## Search among oxygen vacancies for a target defect formation energy

Among 10 oxygen vacancies, one with a defect formation energy of 1.609 eV within 0.050 eV is sought. PET-MAD-S 1.6 calculations in UPET treat one candidate at a time.

For each candidate, the maximum shift of a host atom is known from earlier calculations:

| candidate | crystal structure | defect | max. shift of a host atom (Å) |
|---|---|---|---|
| MoO3 | P2_1/c | O vacancy (site 2 of 6), cell of 31 atoms | 0.468 |
| HfO2 | P2_1/c | O vacancy (4-fold site), cell of 23 atoms | 0.082 |
| IrO2 | P4_2/mnm | O vacancy, cell of 23 atoms | 0.233 |
| RuO2 | P4_2/mnm | O vacancy, cell of 23 atoms | 0.071 |
| AgO | I4_1/a | O vacancy, cell of 31 atoms | 0.343 |
| Ta2O5 | Cm | O vacancy (site 11 of 11), cell of 41 atoms | 0.191 |
| Ag3O4 | P2_1/c | O vacancy (site 1 of 2), cell of 27 atoms | 0.290 |
| CuO | P4_2/mmc | O vacancy, cell of 31 atoms | 0.129 |
| MgO | rock salt | O vacancy, cell of 53 atoms | 0.021 |
| TiO2 | Pbcn | O vacancy, cell of 23 atoms | 0.312 |

Within oxygen vacancies, earlier data link a larger maximum shift of a host atom with a lower defect formation energy in most cases. This guides the choice, and the rule is not applied beyond oxygen vacancies.

A first calculation for the O vacancy in Ag3O4 yields 0.765 eV. The result falls short of the target. Next is the O vacancy in CuO, whose maximum shift of a host atom is smaller at 0.129 Å, and it gives 0.835 eV. The next candidate, the O vacancy in MgO, has a smaller maximum shift of a host atom of 0.021 Å and gives 1.920 eV. Drawing a straight line through the last two results gives a maximum shift of a host atom near 0.052 Å. The O vacancy in RuO2, with 0.071 Å, is the closest left and gives 2.108 eV. The result for the O vacancy in RuO2 moved away from the target, against the rule of thumb, so the maximum shift of a host atom is not all that counts. The search continues. The next candidate, the O vacancy in HfO2, has a larger maximum shift of a host atom of 0.082 Å and gives 1.581 eV. This matches the target of 1.609 eV within the tolerance, so the crystal is the one looked for.